We search 10 films that contain aluminium for one with a minimum direct gap of 1.302 eV, allowing 0.090 eV either way. Each candidate is calculated on its own, with PBE in VASP 6.6.1.

The table below lists the mean nearest-neighbour distance for each candidate, taken from earlier calculations.

| candidate | crystal structure | film | mean nearest-neighbour distance (Å) |
|---|---|---|---|
| AlBN2(010) | Cm | 8.2 Å | 1.57 |
| Al5SbAs3P(11-20) | R3m | 8.2 Å | 2.45 |
| AlAgSeS(010) | Cc | 8.3 Å | 2.37 |
| AlGaPN(11-20) | P3m1 | 7.0 Å | 1.99 |
| La2ScAlO6(11-20) | R-3 | 11.2 Å | 2.02 |
| Al3GaSb2P2(11-20) | R3m | 10.4 Å | 2.48 |
| AlGa4P5(100) | Imm2 | 7.8 Å | 2.35 |
| NbAlO4(100) | C2/m | 11.7 Å | 1.87 |
| Al4GaP5(100) | I-4 | 17.4 Å | 2.35 |
| AlP(11-20) | wurtzite | 3.9 Å | 2.31 |

For films that contain aluminium, a larger mean nearest-neighbour distance mostly goes with a smaller minimum direct gap, as earlier results show. That helps us decide which candidate to try.

1. We start with AlAgSeS(010). Its minimum direct gap comes out as 1.903 eV.
2. The value is above the target. We move to a larger mean nearest-neighbour distance and pick Al3GaSb2P2(11-20), with 2.48 Å, which gives 1.004 eV.
3. The linear estimate from the last two results is a mean nearest-neighbour distance of about 2.44 Å. Among those left, Al5SbAs3P(11-20) is nearest at 2.45 Å, and its result is 1.220 eV.

So this is the crystal we were looking for, and the search stops here after three runs.